Which of 12 crystals of four elements has a Debye temperature of 430.80 K, within 10.00 K? To find out, I calculated the Debye temperature for one candidate at a time. I used PET-OMat-S in UPET 0.3.1.

The table below lists the mean nearest-neighbour distance of each candidate. These values come from earlier calculations.

| candidate | mean nearest-neighbour distance (Å) |
|---|---|
| MnFeNi9Pd (Amm2) | 2.487 |
| ZrHfNbN3 (P3m1) | 2.241 |
| ZnFeNiAg (Pmm2) | 2.591 |
| Lu2WMoO8 (Immm) | 1.993 |
| PtIrWMo (Pmmm) | 2.749 |
| SnPb5Se3S3 (Cm) | 2.966 |
| TaVAsP (Imm2) | 2.494 |
| In2NiCu4Ag (Pm) | 2.623 |
| ZrNbW2N4 (Pmm2) | 2.183 |
| Ga2InAsN2 (P3m1) | 2.066 |
| ScTaPb2O6 (C2/m) | 2.143 |
| TaAlCoRu (Pmmm) | 2.627 |

Among crystals of four elements, a larger mean nearest-neighbour distance mostly goes with a lower Debye temperature. This is known from earlier results. It helps us choose the next candidate.

1. The first candidate is PtIrWMo. Its Debye temperature comes out as 391.99 K.
2. This result is too low. So the next candidate should have a smaller mean nearest-neighbour distance. I chose TaAlCoRu, with a mean nearest-neighbour distance of 2.627 Å. It gives 385.25 K.
3. With TaAlCoRu, the search moved in the wrong direction. This goes against the rule of thumb. Other things besides the mean nearest-neighbour distance must matter. The next step follows. Since the value is too low, the search moves to a smaller mean nearest-neighbour distance. The next candidate is MnFeNi9Pd, with 2.487 Å. It gives 454.10 K.
4. A straight line through the last two results puts the target at a mean nearest-neighbour distance of about 2.534 Å. Of the remaining candidates, TaVAsP comes nearest, with 2.494 Å. It gives 424.94 K.

This crystal meets the target. No further candidates need to be checked.